### Share of Ga replaced by Al and the band gap of CaGa4O7 (C2/c)

Calculations with PBE in the unnamed plane-wave code are used to determine the share of Ga replaced by Al at which CaGa4O7 (C2/c) has a band gap of 3.4 eV, within 0.1 eV. Calculations are available only at 0, 25, 50, 87.5 and 100 %, so the question can be answered only for these settings.

Starting at 25 %, the calculation returns 2.8 eV. The value is too low. Since one run alone does not indicate the direction, a second calculation follows at 87.5 %, yielding 3.8 eV. The last two runs, joined by a straight line, point to roughly 63 %. Since 50 % is the nearest setting available, it is calculated next and gives 3.2 eV. The target 3.4 eV falls between the results for 50 % and 87.5 %, which are adjacent settings. Both miss the tolerance. Closest: 50 %, at 3.2 eV. A straight line between the two results crosses the target near 62 %.

Listed in the table that follows are all of the runs discussed above, from first to last.

| share replaced (%) | band gap (eV) |
|---|---|
| 25 | 2.8 |
| 87.5 | 3.8 |
| 50 | 3.2 |